Finding the right biaxial strain in the (0001) plane for a chosen volume per atom in GaP (wurtzite)

The question here is which biaxial strain in the (0001) plane brings the volume per atom of GaP (wurtzite) to 20.682 Å³, within 0.050 Å³. We answer it with PBE+D3 calculations in GPAW 26.7.0. The choice is limited to the settings that can actually be calculated, namely -1.5, -0.75, 0, +0.75 and +1.5 %.

The search opens at 0 %, with a result of 20.930 Å³. With the current value too high, we can use a simple physical fact. Stretching a crystal usually gives it more volume. Following this, the search moves to -1.5 % and obtains 20.433 Å³. A straight line through the last two runs reaches the target at about -0.75 %. The nearest available setting is -0.75 %, which gives 20.680 Å³. This meets the target of 20.682 Å³ within the tolerance, so no further runs are needed. In all, the search took three runs.